# Choosing one of the crystals of two elements by its density

The question here was which of the 10 crystals of two elements reaches a density of 14.5 g/cm³ to within 0.5 g/cm³. I used PBE in the unnamed plane-wave code and calculated the candidates one after the other. The candidates and their known mean atomic mass are given in the following table.

```
candidate    structure  mean atomic mass (u)
NaSr2         P6_3/mmc                 66.08
Ga3P              R-3m                 60.04
Sr2In           P6/mmm                 96.69
TiTa7            Fm-3m                164.31
Zr4Sb           P4/nbm                 97.33
TaSi2              R3m                 79.04
SbO5            P6/mmm                 33.63
Ti6Ge           P4/mmm                 51.40
CuW3        Cu3Au type                153.77
YP         zinc blende                 59.94
```

Among crystals of two elements, a higher mean atomic mass mostly goes with a higher density, according to earlier results. This helped me decide which candidate to try.

For SbO5, the first candidate, I got a density of 4.5 g/cm³.

To bring the result up, I went to Zr4Sb, which has a higher mean atomic mass (97.33 u). Its result was 6.6 g/cm³.

This was too low, so I chose a crystal with a higher mean atomic mass next: TiTa7, whose mean atomic mass is 164.31 u. It gave 14.7 g/cm³.

I took this crystal as the answer, having made three runs.